At which strain along [010] under uniaxial stress does the band gap of Cs2Tl2Br3Cl3 (Fmm2) reach 0.902 eV, within 0.010 eV? We answer this with r2SCAN calculations in VASP. The choice is limited to -1.6, -0.8, 0, +0.8 and +1.6 %, the only settings at which runs can be made.

A first run at +0.8 % gives 0.925 eV.

That is too high, and one run does not show which way to go, so we try -0.8 %. It gives 0.794 eV.

The runs at -0.8 % and +0.8 % lie on either side of the target, so we go to 0 % between them and get 0.863 eV.

Here the search ends without a match. The results for 0 % and +0.8 % bracket 0.902 eV, but neither is close enough. The best available is +0.8 %, giving 0.925 eV. Straight-line interpolation puts the target at about +0.50 %.